**Finding a crystal with a chosen density among crystals that contain copper**

This search covers 11 crystals that contain copper. The goal is a density of 7.15 g/cm³, within 0.20 g/cm³. Candidates are calculated one at a time with MACE-MPA-0 in MACE 0.3.16.

The mean atomic mass is already known for each candidate. The table lists it.

```
candidate   structure  mean atomic mass (u)
CuAgIrMo         P3m1                114.90
NiCuPdSn         Pmmm                 86.84
AlCu             Cmmm                 45.26
ZnCuO2         P4/nmm                 40.23
SrCaCu3O5        Imm2                 39.83
Al3Cu2Rh         Fmm2                 51.82
Co2Cu       CdI2 type                 60.47
AlCuRu2          Pmm2                 73.17
Al2NiCu5         R-3m                 53.80
Fe2CuAuP2       P-4m2                 72.36
Ba2Sc2CuO6     I4/mmm                 47.65
```

Earlier results for crystals that contain copper show a trend. Those with a higher mean atomic mass mostly have a higher density. We use this to choose the next candidate.

We start with Co2Cu. The result is 8.89 g/cm³.

The result is above the target. The next candidate should have a lower mean atomic mass. We take ZnCuO2, whose mean atomic mass is 40.23 u. It gives 5.16 g/cm³.

A linear estimate from the last two results points to a mean atomic mass near 51.03 u. The closest remaining candidate is Al3Cu2Rh (51.82 u). The result is 6.12 g/cm³.

We are below the target. Next is Al2NiCu5, with a higher mean atomic mass of 53.80 u. Its result is 7.27 g/cm³.

The value agrees with 7.15 g/cm³ within the tolerance. So this crystal is the one we wanted.